**Finding the pressure at which RuO4 (P-43n) reaches a target minimum direct gap**

The goal is a minimum direct gap of 2.198 eV for RuO4 (P-43n), within 0.007 eV, by adjusting the pressure. The runs below were done with rev-vdW-DF2 in VASP. The set of settings is fixed at 0, 0.5, 1 and 2 GPa, and runs outside that set are not possible.

The first run, at 1 GPa, gives 2.264 eV. Too high so far. To see which way the value moves, a second run at 0.5 GPa is needed, and it gives 2.302 eV.

A linear estimate based on the last two runs suggests 1.87 GPa. The closest setting is 2 GPa, and the calculation there gives 2.203 eV. That counts as a match for the target, and the search is finished after three runs.